Runs with PBE in SIESTA are used to find the biaxial strain in the (010) plane at which NbInO4 (Cmmm) has a density of 5.58 g/cm³, to within 0.01 g/cm³. Calculations are available only at the following settings: 0, +1.2, +2.4 and +3.6 %.

A first calculation at 0 % gives 5.87 g/cm³. Because stretching a crystal usually lowers its density, a value that is too high points the search towards +2.4 %, where the result is 5.67 g/cm³. A linear estimate based on the last two runs gives about +3.5 %. Taking the nearest available setting, +3.6 %, the result is 5.58 g/cm³. This is within the tolerance, and the search ends after three runs.